Goal: which of 12 films that contain silicon has a minimum direct gap of 3.6 eV, within 0.1 eV? Minimum direct gap calculated one candidate at a time, with r2SCAN in the unnamed code. Earlier calculations give the mean nearest-neighbour distance of each candidate. They are listed below.

```
candidate       crystal structure    film  mean nearest-neighbour distance (Å)
Sr2HfSiO6(110)              Fm-3m   8.2 Å                               1.9533
CaLi2SiO4(100)              I-42m  10.0 Å                               1.7876
SnSiO4(110)                C222_1   5.1 Å                               1.6964
Sr3SiO(001)                  Pnma  14.1 Å                               2.6446
SnGeSiC(11-20)                R3m   7.5 Å                               2.0440
CdSiP2(110)                 I-42d  14.0 Å                               2.3072
CdSiN2(010)                Pna2_1  13.3 Å                               1.8446
Si6GeC(11-20)                 R3m   3.7 Å                               2.0980
Al2SiGeO7(010)                 Cm  11.8 Å                               1.7059
Ag2SiTe3(010)              Cmc2_1  11.4 Å                               2.5717
Cu2SiS3(110)               Cmc2_1   5.4 Å                               2.1428
Cd2SiO4(010)                 Pbam  14.6 Å                               1.9164
```

Among films that contain silicon, earlier results link a larger mean nearest-neighbour distance to a smaller minimum direct gap in most cases. The choice follows this. Began with Si6GeC(11-20), which gives 1.0 eV. Under target, so smaller mean nearest-neighbour distance next. Candidate SnSiO4(110), mean nearest-neighbour distance 1.6964 Å. Result: 3.6 eV. This crystal is the one we wanted. Search done after two runs.